Target: an electron affinity of 2.801 eV, within 0.200 eV. Candidates: 15 films that contain tin. Method: PBEsol in GPAW, one crystal per run. Previous calculations provide the band gap for every candidate:

```
candidate          crystal structure                    film  band gap (eV)
Si3Sn(010)                      Fmm2         9.6 Å, H-capped            0.7
Cd2SnTeSe2(11-20)               P3m1                   4.2 Å            1.9
Si3GeSn2(100)                   Imm2         6.2 Å, H-capped            1.0
Cu2SnS3(010)                      Cc                  11.4 Å            0.0
Ba2SnO4(001)                  I4/mmm                  13.3 Å            2.5
HfSnO4(010)                        –  10 Å, O at the surface            1.3
SnF2(111)                   fluorite                   6.7 Å            3.8
Cs2SnBr6(111)                  Fm-3m                   6.2 Å            1.8
CsRbSnF6(11-20)                 P3m1                  12.4 Å            5.1
TiSnS4(110)                        –   8 Å, S at the surface            0.6
Mg2SnS3(010)                    Immm                   5.5 Å            2.0
SnPbSeS(11-20)                  P3m1                   4.1 Å            1.3
Ge3Sn(110)                      C2/m         4.0 Å, H-capped            2.2
SnS2(110)                      I-42d                  11.7 Å            1.5
GeSnO4(100)                     Cmmm                   6.5 Å            1.2
```

In earlier results for films that contain tin, candidates with a larger band gap mostly showed a smaller electron affinity. That trend guides the selection here.

First up is SnPbSeS(11-20), with a calculated electron affinity of 3.542 eV. That is above the target, so the next candidate should have a larger band gap: Cd2SnTeSe2(11-20), whose band gap is 1.9 eV. It gives 3.422 eV. A straight line through the last two results suggests a band gap near 5.0 eV. CsRbSnF6(11-20), at 5.1 eV, is the nearest remaining candidate and yields 2.936 eV. That meets the requirement, and this crystal is the one the search was after. The search took three runs.